The question was which of 10 crystals that contain silicon reaches a minimum direct gap of 4.144 eV within 0.100 eV, and we answered it by calculating one candidate at a time with MGGAC in VASP 6.6.1. The crystal structures had been relaxed beforehand with HSE06.

The table gives the known mean atomic mass of every candidate.

| candidate | structure | mean atomic mass (u) |
|---|---|---|
| MgAg2SiTe4 | I-4 | 97.3 |
| Al3Si5N9O | Pbcm | 20.2 |
| SiC | P6_3mc | 20.0 |
| Cd4SiGeO8 | P2/m | 48.5 |
| CdAg2SiSe2S2 | C2 | 72.3 |
| CdCu2SiTe4 | I-42m | 97.2 |
| Lu3Si5N9O | Pbcm | 44.9 |
| Si5SnN8 | Pm | 26.5 |
| ZnAg2SiTe4 | I-4 | 102.5 |
| SiGe | zinc blende | 50.4 |

Since crystals that contain silicon with a higher mean atomic mass have mostly shown a smaller minimum direct gap in earlier results, the candidates are chosen with this in mind.

The search began with ZnAg2SiTe4, with a result of 1.853 eV.

The value is below the target, and the next candidate therefore has a lower mean atomic mass. For Si5SnN8, with 26.5 u, the result is 4.197 eV.

The result falls within the tolerance, so this is the crystal the search was looking for.